This search covers 11 crystals that contain tin and looks for a volume per atom of 19.1 Å³ within 0.7 Å³, using MACE-MPA-0 as implemented in MACE 0.3.16 for one candidate after another.

Below is the mean atomic mass of each candidate, known before the search starts.

```
candidate	mean atomic mass (u)
RbKSn2O3 (R-3m)	58.6
Li4Mg2SnPb (R-3m)	50.3
Sn7Se5S2 (R-3m)	92.1
TiSnO4 (P-42_1m)	38.4
LaSn4 (Cmcm)	122.8
SiGe3Sn6 (R3m)	95.8
MgZnSn2O6 (R3)	42.3
InCoSn2 (P-6m2)	102.8
Si4GeSnC2 (Pm)	41.0
FeSn (P6/mmm)	87.3
Ge3SnO4 (Cmmm)	50.1
```

Among crystals that contain tin, a higher mean atomic mass mostly goes with a larger volume per atom, according to earlier results. This tells us where to look first. Our first calculation is for Ge3SnO4: 14.5 Å³. To bring the value up we choose a higher mean atomic mass: RbKSn2O3 has 58.6 u and gives 24.5 Å³. A linear estimate from the last two results points to a mean atomic mass of about 54.0 u. The closest remaining candidate is Li4Mg2SnPb, at 50.3 u. It gives 19.2 Å³. The result lies within the tolerance, so this crystal is the one we wanted.